## Selecting among crystals that contain gallium by their shear modulus

The question addressed here is which of 9 crystals that contain gallium reaches a shear modulus of 45.7 GPa, allowing a deviation of 2.0 GPa. Candidates were calculated singly with r2SCAN+rVV10 in the unnamed plane-wave code. Values of the mean nearest-neighbour distance from earlier calculations are available for all candidates and are shown in the table.

\begin{tabular}{lrr}
\hline
candidate & structure & mean nearest-neighbour distance (Å) \\
\hline
AlGaSbAs & R3m & 2.5029 \\
GaInAs2 & P-4m2 & 2.5072 \\
YGaInN3 & P3m1 & 2.2691 \\
Ga2TeSe & P6\_3mc & 2.4969 \\
GaAlAs2 & P-4m2 & 2.4486 \\
GaAlP2 & P-4m2 & 2.3617 \\
GaAlSb2 & P-4m2 & 2.6533 \\
GaP & P6\_3/mmc & 2.2389 \\
GaAlN2 & P-4m2 & 1.9031 \\
\hline
\end{tabular}

Earlier results for crystals that contain gallium show that those with a larger mean nearest-neighbour distance mostly have a lower shear modulus. This tendency guides the choice of the next candidate.

The first candidate is GaAlP2, whose shear modulus comes out as 54.0 GPa.

The value lies above the target. GaAlAs2, whose mean nearest-neighbour distance is larger at 2.4486 Å, is therefore calculated next and gives 46.0 GPa.

The result falls within the tolerance, so this crystal is the one that was looked for, and the search ends after two runs.